The search concerns 12 crystals that contain manganese, of which one with an effective hole mass of 5.3 mₑ (within 0.1 mₑ) is wanted. Each effective hole mass is calculated separately with r2SCAN in GPAW. The table below lists the band gap of the candidates as known from earlier calculations.

| candidate | structure | band gap (eV) |
|---|---|---|
| BaMnSbF | P4/nmm | 1.080 |
| Mn2PbTe2Se | Imm2 | 0.575 |
| Mn2Cu4SiGeS8 | Pm | 0.916 |
| CaMgMn3O8 | Cm | 1.975 |
| K2MnS2 | Ibam | 1.887 |
| CaMnSbF | P4/nmm | 0.678 |
| MnCdTe2 | Cm | 1.687 |
| CsMnI3 | P6_3/mmc | 2.821 |
| BaSrMn2O6 | P-6m2 | 1.198 |
| TiMnAlPt | F-43m | 0.406 |
| MnCu2GeS4 | Pmn2_1 | 0.762 |
| NaMnBi | P4/nmm | 0.785 |

Among crystals that contain manganese, a larger effective hole mass is mostly seen where the band gap is larger, according to earlier results. This guides the selection.

The search starts with MnCdTe2, giving 0.4 mₑ.

The value lies below the target. The next candidate, CaMgMn3O8, has a larger band gap (1.975 eV) and yields 5.2 mₑ.

The target value of 5.3 mₑ is reached with this crystal, after two runs in total.